### On locating a prescribed ionisation energy among films that contain zirconium

An ionisation energy of 7.3 eV, within 0.1 eV, is to be found among 13 films that contain zirconium. Calculations with PBEsol in Quantum ESPRESSO are carried out for one candidate at a time. Values of the band gap are available from earlier calculations for all candidates and are summarised in the following table.

```
candidate          crystal structure                     film  band gap (eV)
ZrTiO4(010)                     P2/c                   10.2 Å          3.163
ZrSiO4(100)                    I-4m2                    9.3 Å          2.785
ZrTiS4(010)                   P2_1/m                    3.7 Å          1.366
ZrO2(100)                          –    8 Å, O at the surface          3.588
ZrSO(001)                      P2_13                   11.4 Å          1.921
Zr2SO3(100)                        –   10 Å, S at the surface          1.322
ZrGeO4(101)                   I4_1/a                    4.4 Å          3.305
ZrCu2WO6(11-20)                  R-3                    5.2 Å          1.686
ZrHfO4(001)                     P2/c                   10.6 Å          3.360
Zr4As4C(100)                  I4/mmm                    9.3 Å          0.286
Zr5Ti5Se2O18(100)                  –  10 Å, Se at the surface          2.118
SrZrBi2(11-20)                  R-3m                    4.3 Å          0.708
Zr2HfS6(0001)                  P-3m1                    8.7 Å          0.394
```

For films that contain zirconium, a larger band gap has mostly been found to go with a higher ionisation energy in earlier results, and the choice of the next candidate is guided accordingly.

The first candidate is ZrSiO4(100), for which an ionisation energy of 5.4 eV is obtained.

This result is too low, so a crystal with a larger band gap is taken next: ZrO2(100), with a band gap of 3.588 eV. It gives 7.3 eV.

This crystal meets the target of 7.3 eV within the tolerance and is thus the one that was sought. The search required two runs.